# Finding the share of Se replaced by Te that gives NbWSe2S2 (single layer) the wanted mean nearest-neighbour distance

We look for the share of Se replaced by Te that gives NbWSe2S2 (single layer) a mean nearest-neighbour distance of 2.505 Å, within 0.004 Å. Each run is a MACE-MPA-0 calculation in MACE. Pick the setting from this list: 0, 25, 50, 75 and 100 %. Other values cannot be run.

The first run is at 25 %. It gives 2.493 Å.

The result is below the target. To find the direction, we run at 50 %. This gives 2.512 Å.

We stop here. The target of 2.505 Å lies between the values from 25 % and 50 %, and no setting lies between them. Both values are outside the tolerance. 50 % comes closest with 2.512 Å. Interpolation gives an estimate of about 41 %.